## Determination of the biaxial strain in the (0001) plane at which ZrTe2 (CdI2 type) attains a target Fermi velocity

The biaxial strain in the (0001) plane at which the Fermi velocity of ZrTe2 (CdI2 type) reaches 5.148 ×10⁵ m/s, within 0.020 ×10⁵ m/s, was sought by calculations at the LDA level with CP2K. Runs are available at -0.5, 0, +0.5 and +1 % only.

The search was started at 0 %. The result was 5.281 ×10⁵ m/s.

The first value lies above the target. To establish which way to proceed, a second run was carried out at +0.5 %. The result was 5.148 ×10⁵ m/s.

The target of 5.148 ×10⁵ m/s is thus met within the tolerance, and the search is ended after two runs.